Which of 8 crystals of space group Cmmm has a Drude plasma energy of 7.192 eV, within 0.050 eV? We compute the Drude plasma energy one candidate at a time with PBE in VASP. From earlier calculations, the candidates have the following volumes per atom:

| candidate | volume per atom (Å³) |
|---|---|
| FeCoNi2 | 11.10 |
| Co2PtRh | 13.13 |
| LiZn | 14.72 |
| CoNiCu2 | 11.44 |
| FeCoPd2 | 13.60 |
| FeCoPt2 | 13.78 |
| RhIrO4 | 10.81 |
| NbMo3 | 16.31 |

Earlier results show that, for crystals of space group Cmmm, the Drude plasma energy is mostly higher when the volume per atom is larger. This guides which candidate comes next. The search begins with FeCoNi2, at 6.076 eV. Since the value is too low, we pick FeCoPd2 with its larger volume per atom (13.60 Å³) and obtain 5.962 eV. The result for FeCoPd2 moved away from the target, against the rule of thumb, so the volume per atom is not all that counts. The search continues. Since the value is too low, we pick NbMo3 with its larger volume per atom (16.31 Å³) and obtain 7.253 eV. Since the value is too high, we pick LiZn with its smaller volume per atom (14.72 Å³) and obtain 7.188 eV. The target, 7.192 eV, is met within tolerance, so the search ends with this crystal after four runs.